The aim is to identify, among 10 crystals that contain sodium, one with an effective electron mass of 0.344 mₑ (within 0.020 mₑ), calculating candidates one after another with PW91 in GPAW 26.7.0. All crystal structures were relaxed beforehand with PBEsol.

The band gap of each candidate, known from earlier calculations, is listed in the following table.

```
candidate     structure  band gap (eV)
NaLiGa2Te4        P-42c          0.930
Na2Mg2CS           P4mm          0.702
NaLiTaNbO6           R3          3.204
NaLi2F3          P2_1/m          7.586
Na2Li2ScNbN4         Pm          0.955
Na2CO3             C2/m          4.157
NaHO             P2_1/m          3.195
NaMgHI2            P2/m          2.369
NaMgHCl2           P2/m          4.257
NaMgHBr2           P2/m          3.707
```

Since, for crystals that contain sodium, a larger band gap has mostly been found together with a larger effective electron mass, this trend served as a guide for the choice.

First in line is Na2Mg2CS, yielding 0.181 mₑ. Since the value is below the target, the next choice is NaMgHI2, whose band gap is larger at 2.369 eV. The result is 0.482 mₑ. From a straight line through the two most recent results, the target corresponds to a band gap of roughly 1.605 eV. The nearest remaining candidate, Na2Li2ScNbN4 (0.955 eV), gives 0.439 mₑ. As the value is above the target, NaLiGa2Te4 is chosen next for its smaller band gap of 0.930 eV, and it gives 0.351 mₑ. This matches 0.344 mₑ within the tolerance, and the search ends with this crystal.